# Finding the biaxial strain in the (010) plane that gives FeRuS4 (P2/m) its desired volume per atom

At which biaxial strain in the (010) plane does the volume per atom of FeRuS4 (P2/m) reach 14.249 Å³, within 0.010 Å³? Calculations with PBEsol in VASP are used to answer this question. Within this study, a crystal can be computed at 0, +0.5, +1 and +1.5 % only.

Starting at 0 % gives a value of 14.050 Å³.

It is well established that stretching a crystal usually gives it more volume. As the current result was too low, the setting +0.5 % was the sensible next choice, and it returned 14.146 Å³.

The two latest results, joined by a straight line, suggest about +1.04 %. At +1 %, the closest available value, the calculation gives 14.242 Å³.

With this result inside the tolerance, the search is complete after three runs.